A survey of crystals of two elements for a chosen maximum zone-centre phonon frequency without LO shift

Which of 9 crystals of two elements has a maximum zone-centre phonon frequency without LO shift of 110.7 cm⁻¹, within 7.0 cm⁻¹? The maximum zone-centre phonon frequency without LO shift is determined for one candidate at a time with MACE 0.3.16 using MACE-MPA-0. For each of the candidates, the mean nearest-neighbour distance has already been calculated in earlier work, and these values are collected in the table below.

| candidate | structure | mean nearest-neighbour distance (Å) |
|---|---|---|
| ScGa3 | Cu3Au type | 2.918 |
| ZnIn5 | R32 | 3.263 |
| ZrO2 | P2_1/c | 2.110 |
| TaNi2 | I4/mmm | 2.601 |
| FePd | R-3m | 2.691 |
| VN | rock salt | 2.035 |
| NbS | NiAs type | 2.534 |
| InP | zinc blende | 2.589 |
| Ni5Pt | C2/m | 2.534 |

Among crystals of two elements, earlier results indicate that a larger mean nearest-neighbour distance mostly goes together with a lower maximum zone-centre phonon frequency without LO shift, which served as a guide in selecting the next candidate. The first calculation, for FePd, returns 224.8 cm⁻¹. As the result exceeds the target, the search turns to a crystal with a larger mean nearest-neighbour distance, namely ScGa3 (2.918 Å), and obtains 240.3 cm⁻¹. Against expectation, ScGa3 takes the search further from the target, showing that the mean nearest-neighbour distance does not account for everything. Because the last value is too high, ZnIn5 is chosen next for its larger mean nearest-neighbour distance of 3.263 Å, yielding 109.6 cm⁻¹. This crystal is therefore the one that was sought, and the search ended there.